# Target formation energy within a set of crystals that contain tungsten

We look for a crystal among 10 crystals that contain tungsten with a formation energy of -0.41 eV/atom, to within 0.03 eV/atom. Each run covers one candidate, with PET-OMat-S in UPET.

Earlier calculations have already provided the mean nearest-neighbour distance of every candidate:

| candidate | structure | mean nearest-neighbour distance (Å) |
|---|---|---|
| ZrWSi4 | Amm2 | 2.570 |
| TiVW2N2 | C222 | 2.050 |
| ZrWS8 | P422 | 2.237 |
| WMoSi4 | Cmme | 2.606 |
| W2MoSi6 | Fmmm | 2.608 |
| CrW7 | C2/m | 2.719 |
| Nb4W3 | R-3m | 2.754 |
| HfWMo2N4 | P2/m | 2.199 |
| WMoC | P2_12_12 | 2.111 |
| HfWTe8 | P422 | 2.875 |

Earlier results for crystals that contain tungsten show that those with a larger mean nearest-neighbour distance mostly have a higher formation energy. This guides the choice.

The first candidate is HfWTe8, with a formation energy of -0.24 eV/atom.

This is too high, so next is a crystal with a smaller mean nearest-neighbour distance: CrW7, with 2.719 Å. It gives 0.04 eV/atom.

With CrW7, the value moved away from the target despite the guide, so mean nearest-neighbour distance does not account for everything. Further candidates follow. Since the value is too high, we pick ZrWS8, whose mean nearest-neighbour distance is smaller at 2.237 Å. The result is -0.53 eV/atom.

The result is below the target, so the next candidate has a larger mean nearest-neighbour distance. WMoSi4, at 2.606 Å, gives -0.41 eV/atom.

With the target, -0.41 eV/atom, met, this is the crystal sought. The search ends after four runs.